**Adjusting strain along [010] under uniaxial stress to reach a target band gap for Ge4TeSe2S (Pm)**

At which strain along [010] under uniaxial stress does the band gap of Ge4TeSe2S (Pm) reach 1.719 eV, within 0.010 eV? I answer this with PBE0@PBE calculations in GPAW 26.7.0. The geometries come from a prior relaxation carried out with rev-vdW-DF2. Only the following settings can be used for a run: -3, -2, -1 and 0 %.

I start at -1 %, which gives 1.688 eV. This is too low. To learn which way to move, I run a second point at 0 %, which gives 1.724 eV. The value is within the tolerance, which completes the search in two runs.